Matching a required volume per atom of TiSiO4 (I4_1md) through the biaxial strain in the (100) plane

I wanted to know at which biaxial strain in the (100) plane the volume per atom of TiSiO4 (I4_1md) would come to 9.23 Å³, within 0.02 Å³. This was worked out with rigid-ion Morse calculations in LAMMPS. The only settings at which runs could be carried out were -1.5, -0.75, 0, +0.75 and +1.5 %.

The first setting tried was 0 %, and the result was 9.43 Å³.
At this point the value was too high. From physics, stretching a crystal usually gives it more volume. Following this, -1.5 % was run next and gave 9.24 Å³.
The result was within the tolerance, and the search ended here after two runs.